Tuning the density of RbGeIBr2 (P4/mmm) by pressure

The question addressed here is what pressure gives RbGeIBr2 (P4/mmm) a density of 4.8 g/cm³, allowing a deviation of 0.1 g/cm³. It is answered by calculations with PBE+D3(BJ)-ATM in the unnamed code. The setting may take the values 0, 2, 4 and 8 GPa and no others.

The first run, at 0 GPa, gives 4.2 g/cm³. The result up to this point is too low. Given that pressure raises the density, the setting 4 GPa is taken next, and it gives 4.8 g/cm³. As this lies within the tolerance around the target value, 4.8 g/cm³, the search stops here after two runs.